At which biaxial strain in the (001) plane does the volume per atom of SiGeO4 (Cmmm) come to 8.686 Å³, within 0.010 Å³? We answered this with r2SCAN calculations in VASP. Only -0.8, 0, +0.8 and +1.6 % are available as settings for the runs.

Starting at 0 %, we obtain 8.580 Å³.

It is known that stretching a crystal usually gives it more volume. The result so far was too low, so the next setting was +0.8 %. This gave 8.679 Å³.

The search ends at +0.8 %, which gives 8.679 Å³. This took two runs.